Locating the biaxial strain in the (0001) plane that yields a desired strain normal to the plane for Si4Ge (R3m)

This section locates the biaxial strain in the (0001) plane at which the calculated strain normal to the plane of Si4Ge (R3m) equals 0.7 %, within 0.1 %. All runs use PET-MAD-S 1.6 in UPET 0.3.1. Runs can be carried out only at -1.5, -0.75, +0.75 and +1.5 %, with no intermediate settings.

We start at +0.75 % and obtain -0.4 %. -0.75 % is chosen next because the value is too low and a crystal that is stretched in a plane usually gets thinner across it. This run gives 0.3 %. Linear estimation from the two latest runs gives about -1.61 %. The nearest available setting is -1.5 %, which returns 0.7 %. This lies within the tolerance, and the search ends after three runs.